# Searching crystals with the zinc-blende structure for one with a wanted band gap

The question was which of 11 crystals with the zinc-blende structure comes to a band gap of 4.407 eV, within 0.060 eV. I calculated the band gap one candidate at a time with PBE+rVV10L in VASP 6.6.1. From earlier calculations, the volume per atom of each candidate is already known, as the table below shows.

```
candidate  volume per atom (Å³)
BN                        5.933
GaSb                     29.535
GaAs                     23.426
GaP                      20.610
BP                       11.690
InSb                     35.831
GaN                      11.656
AlP                      20.715
AlAs                     23.347
InAs                     29.173
NbN                      13.664
```

Since earlier results for crystals with the zinc-blende structure show that a larger volume per atom mostly comes with a smaller band gap, I let this guide the choice. The search began with GaSb, at 0.000 eV. Being too low, the result pointed to a crystal with a smaller volume per atom. That was BN, at 5.933 Å³, with a result of 4.399 eV. That makes this crystal the one being looked for, and the search stops here.